## Selecting crystals of space group R3 that contain oxygen by their minimum direct gap

Calculations with PBE in SIESTA were used to find which of 11 crystals of space group R3 that contain oxygen has a minimum direct gap of 0.99 eV, within 0.09 eV. We calculated one candidate at a time.

The volume per atom of each candidate is known from earlier calculations and is listed below.

```
candidate  volume per atom (Å³)
Sc3AlO6                   11.06
ScAl2GaO6                  9.80
NaLiTa2O6                 11.68
LaScAl2O6                 10.74
TiZn2SnO6                 11.34
LuScAl2O6                 10.28
ScAlIn2O6                 11.69
ScGa3O6                   10.67
YAlIn2O6                  12.54
Mg2TiGeO6                 10.49
ZnCdSn2O6                 12.87
```

For crystals of space group R3 that contain oxygen, earlier results indicate that the minimum direct gap is mostly smaller where the volume per atom is larger. The choice of candidates follows this trend.

1. For the first candidate, YAlIn2O6, the minimum direct gap came out as 2.14 eV.
2. The last result exceeded the target. We therefore moved to a larger volume per atom and calculated ZnCdSn2O6 (12.87 Å³), obtaining 0.97 eV.

It is therefore the crystal that was looked for. The search required two runs.